# Finding the biaxial strain in the (111) plane that gives Cu3Pt (Cu3Au type) its wanted density

For Cu3Pt (Cu3Au type), we search for the biaxial strain in the (111) plane that yields a density of 12.910 g/cm³ within 0.020 g/cm³, running r2SCAN calculations in the unnamed code. Only the settings -0.75, 0, +0.75 and +1.5 % enter the calculations, so the answer must come from among them.

A first run at 0 % returns 12.802 g/cm³. The search now has a value that is too low. Because stretching a crystal usually lowers its density, it turns to -0.75 %, and this run produces 12.908 g/cm³. With this result inside the tolerance, the search concludes.